# Searching over the number of layers for a wanted minimum direct gap in Ge2SeS (Pmc2_1)

The question is at what number of layers the minimum direct gap of Ge2SeS (Pmc2_1) equals 1.234 eV, give or take 0.020 eV. Each run is a rev-vdW-DF2 calculation in VASP. The choice is limited to 1, 2, 3 and 4 layers. Settings in between can't be run.

The search begins at 3 layers, with a result of 1.065 eV. That falls short of the target. A second run at 4 layers should show the direction, and it gives 0.923 eV. The direction was wrong. A run on the other side, at 1 layer, gives 1.341 eV. The results at 1 layer and 3 layers lie on either side of the target. A run at 2 layers, between the two, gives 1.238 eV. Good enough. The search is finished.